Minimum direct gap across crystals that contain sulfur and the search for a target value

Among 15 crystals that contain sulfur, I looked for one with a minimum direct gap of 0.441 eV to within 0.090 eV. The calculations were done with LDA in FLEUR, one candidate at a time. The crystal structures were relaxed beforehand with a different method, HSE06.

We already know the mean atomic mass of all the candidates. They are listed here:

| candidate | structure | mean atomic mass (u) |
|---|---|---|
| Ba2MgS3 | P-3m1 | 65.9 |
| AgGaS2 | P3m1 | 60.4 |
| GaCuS2 | I-42d | 49.3 |
| TiCu2HgS4 | I-42m | 63.0 |
| ZnS | wurtzite | 48.7 |
| Mg2SeS | P-4m2 | 39.9 |
| Al3CuP2S2 | P-4m2 | 33.8 |
| SnS2 | Fd-3m | 60.9 |
| GaCuS2 | R-3m | 49.3 |
| PbS | rock salt | 119.6 |
| SnS | Cmcm | 75.4 |
| ScAgS2 | P3m1 | 54.2 |
| LiGaS2 | I-42d | 35.2 |
| ZnAg2SnS4 | I-4 | 66.0 |
| AlAgS2 | P3m1 | 49.7 |

Among crystals that contain sulfur, a higher mean atomic mass has mostly gone with a smaller minimum direct gap in earlier results. That helped decide which candidate to try.

Starting with ScAgS2, the result was 1.673 eV.

The value is too high, so the next choice was ZnAg2SnS4, whose mean atomic mass is higher at 66.0 u. It came out at 0.387 eV.

Since that is close enough to 0.441 eV, this crystal is the one the search was meant to find, and the search ends after two runs.